Among 10 crystals of space group I-4m2, the aim was to find one whose shear modulus is 13.7 GPa, give or take 2.0 GPa. Each candidate was calculated in turn with MACE-MPA-0, using MACE 0.3.16. For each candidate, the formation energy is known from earlier work, and I've listed it below.

| candidate | formation energy (eV/atom) |
|---|---|
| MgTi2Ga | -0.109 |
| In2CuBiSe2 | -0.260 |
| BaNiCuP2 | -0.650 |
| TaSi2BiO8 | -2.532 |
| NbAl2Ir | -0.488 |
| AlIn2Sb3 | -0.128 |
| AlB2N3 | -1.030 |
| Ge3SnPb2 | 0.180 |
| YTaGe2O8 | -2.521 |
| ZrHfTiSiO8 | -3.314 |

Within crystals of space group I-4m2, earlier results point to a lower shear modulus for those with a higher formation energy in most cases, so I used that as a guide. I started with TaSi2BiO8, which came out at 68.2 GPa. Being above the target, this pointed towards a higher formation energy, so I took AlB2N3 next, with a formation energy of -1.030 eV/atom, and got 176.4 GPa. The result for AlB2N3 moved away from the target, against the rule of thumb, so the formation energy is clearly not all that counts. Since the result is above the target, I picked Ge3SnPb2, whose formation energy is higher, at 0.180 eV/atom. It came out at 13.3 GPa. This crystal fits the target, so no further candidates needed checking.